Here's the question. At what biaxial strain in the (001) plane does the density of Ta2NbN3 (Imm2) reach 12.10 g/cm³, within 0.04 g/cm³? We answer it with r2SCAN calculations in VASP 6.6.1. The choices are -1.2, 0, +1.2 and +2.4 %. Those are the only settings we can run.

At 0 %, the result is 12.02 g/cm³. That's our starting point. Our value is too low. Because stretching a crystal usually lowers its density, the next step is −1.2 %. It gives 12.21 g/cm³. −1.2 % and 0 % are neighbours. The target of 12.10 g/cm³ lies between their results. Neither result is within the tolerance, though. The closest is 0 %, with 12.02 g/cm³. A straight line between the two reaches 12.10 g/cm³ at about −0.5 %.